At which strain along [11-20] under uniaxial stress does the mean nearest-neighbour distance of ScAlN2 (R-3m) come to 2.080 Å, within 0.002 Å? Runs with optB88-vdW in CP2K were made to find out. The set of settings was fixed in advance at 0, +1, +2 and +3 %, so runs could be made at these values only.

The run at 0 % came first and gave 2.122 Å. After the first run at an extreme setting gave a value that was too high, the search was limited to settings on one side. The result for +2 % was 2.094 Å. A straight line through the last two runs reached the target at about +3.0 %. The nearest setting available, +3 %, gave 2.081 Å. That met the target of 2.080 Å within the tolerance, so the search stopped.